The aim is to locate the biaxial strain in the (001) plane for which the volume per atom of CdSnSb2 (I-42d) comes to 36.396 Å³ within 0.050 Å³, using optB88-vdW in CP2K. Only -1.5, -0.75, 0, +0.75 and +1.5 % are available as settings for the runs.

At +0.75 %, the first result is 37.092 Å³.

At this point the result is too high. We know that stretching a crystal usually gives it more volume, so the search moves to 0 %, and that run gives 36.860 Å³.

Drawing a straight line through the two most recent points puts the target near -1.50 %, so the next run is at -1.5 %, the closest setting available, and it yields 36.396 Å³.

That is within the tolerance of the target, so the search stops here.

For reference, here are all the runs described above, in the order I made them:

```
strain (%)  volume per atom (Å³)
0.75                      37.092
0                         36.860
-1.5                      36.396
```